For IrO2 (rutile), the biaxial strain in the (001) plane is sought at which the volume per atom equals 10.88 Å³ within 0.03 Å³. The search uses PBEsol as implemented in VASP 6.6.1. The available runs are restricted to -2.4, -1.2, 0, +1.2 and +2.4 %.

The search begins at 0 %, where the value is 10.61 Å³. The value so far is too low. Since stretching a crystal usually gives it more volume, the next setting lies on the side this indicates, and +1.2 % gives 10.78 Å³. A straight line through the last two runs reaches the target at about +1.9 %. The nearest available setting is +2.4 %, which gives 10.94 Å³. No setting meets the tolerance. The target of 10.88 Å³ lies between the results for the neighbouring settings +1.2 % and +2.4 %, but neither is close enough. The nearer is +2.4 %, at 10.94 Å³. A straight line between the two results reaches the target at about +2.0 %.